Screening crystals that contain oxygen by band gap

Among 10 crystals that contain oxygen, the task is to find one with a band gap of 1.45 eV, within 0.20 eV. Candidates were run with AM05 in ABINIT, one by one. Structures were relaxed with HSE06 first, and the properties were then calculated on those fixed structures with a different method. For each candidate the mean atomic mass is already known. It is listed here.

```
candidate  structure  mean atomic mass (u)
SnO2           I-42d                 50.24
MgHfO3           R-3                 50.16
Sr2CuAuO4       C2/m                 62.47
MgTiO3           R-3                 24.03
Na2CO3      P6_3/mmc                 17.66
SrSnO3        I4/mcm                 50.87
BaO        NiAs type                 76.66
SiO2           I-42d                 20.03
Mg2HfTiO6         R3                 37.10
W2SO5           P4mm                 59.97
```

Earlier data on crystals that contain oxygen point the way here. Those with a higher mean atomic mass mostly show a smaller band gap.

Starting with SnO2, the calculated band gap is 2.53 eV. Above the target, so the search turns to a higher mean atomic mass. For W2SO5, with a mean atomic mass of 59.97 u, the result is 0.58 eV. The last two results, joined by a straight line, suggest a mean atomic mass of about 55.63 u. The nearest candidate still available is SrSnO3 at 50.87 u. It gives 1.87 eV. No match found. The guiding rule and the data gathered point to a mean atomic mass from 50.87 u to 59.97 u, and none of the remaining candidates has one in that interval. Closest so far: SrSnO3, with 1.87 eV.